The question is which of 10 crystals that contain palladium reaches a density of 5.715 g/cm³, within 0.200 g/cm³. We answer it by calculating one candidate after the other with PET-OMAD-S in UPET 0.3.1. The table below lists the mean atomic mass of each candidate, which is already known.

```
candidate  structure  mean atomic mass (u)
PdF4          I4_1md                  36.5
PdPtSiGe      Pmc2_1                 100.6
PdPtSbI         P3m1                 137.5
Pd4Si3Ge          Pm                  72.8
Ga2PdSi2       P-3m1                  60.4
InPd3         I4/mmm                 108.5
LiMgPdSn       F-43m                  64.1
NiPdGe2       Pmn2_1                  77.6
PdPtBiSb        P3m1                 158.1
PdS         P4_2/mmc                  69.2
```

For crystals that contain palladium, earlier results suggest that mean atomic mass and density mostly rise together. A candidate with a higher mean atomic mass is therefore likely to have a higher density, and we choose accordingly. Starting with Pd4Si3Ge, we obtain 8.144 g/cm³. The result is above the target. We therefore try PdF4, with a lower mean atomic mass of 36.5 u, and obtain 4.745 g/cm³. Joining the last two results by a straight line, we expect the target at a mean atomic mass near 46.9 u. The closest remaining candidate is Ga2PdSi2 (60.4 u), which gives 5.834 g/cm³. The result for Ga2PdSi2, 5.834 g/cm³, meets the target. Three runs were needed in all.